Task: find the pressure at which the lattice parameter c of MgF2 (rutile) reaches 3.022 Å within 0.002 Å, using PBE+D3(BJ) calculations in GPAW 26.7.0. Runs can be made at 0, 2, 4 and 6 GPa only.

The run at 0 GPa comes out at 3.069 Å. The current value is too high. As pressure usually shortens the lattice parameters, 2 GPa is the setting to try next. It gives 3.053 Å.

The last two runs, joined by a straight line, point to about 5.9 GPa. At 6 GPa, the closest available, the result is 3.023 Å. This matches 3.022 Å within the tolerance. The search ends after three runs.